Looking for a formation energy of -2.368 eV/atom within 0.100 eV/atom among 10 crystals of space group F-43m, calculating one candidate at a time with PBEsol in GPAW. Earlier calculations give the mean nearest-neighbour distance for all candidates, collected in this table.

```
candidate    mean nearest-neighbour distance (Å)
CsRbTlBiCl6                               2.9722
Co2NiSn                                   2.5373
Li4NiF7                                   1.8432
GaInAgPt                                  2.8191
CaMn4ZnSe8                                2.5332
ZnCrFeCo                                  2.4990
Mg4TiSnO8                                 1.9470
BaMgHfTiO6                                2.1369
RbNaTa4O12                                2.1144
Fe2NiSi                                   2.4187
```

Earlier results for crystals of space group F-43m show that those with a larger mean nearest-neighbour distance mostly have a higher formation energy, which helps pick the next candidate. The first run is Fe2NiSi, giving -0.335 eV/atom. Too high, so we chose Li4NiF7, with a smaller mean nearest-neighbour distance of 1.8432 Å. It gives -2.412 eV/atom. This one fits -2.368 eV/atom within the tolerance, so the search ends here after two runs.